Calculations with PET-MAD-S 1.6 in UPET 0.3.1 are used to find the biaxial strain in the (100) plane at which Hf2Ge (I4/mcm) attains a mean nearest-neighbour distance of 2.731 Å, to within 0.003 Å. Runs can be carried out at -1.5, 0, +1.5 and +3 %, and at no other setting.

Starting at 0 %, the calculation returns 2.758 Å. Physical reasoning fixes the next step. The present value is too high, and stretching a crystal usually moves its atoms apart, so the search continues with −1.5 %, giving 2.730 Å. With the result inside the tolerance, the search is complete after two runs.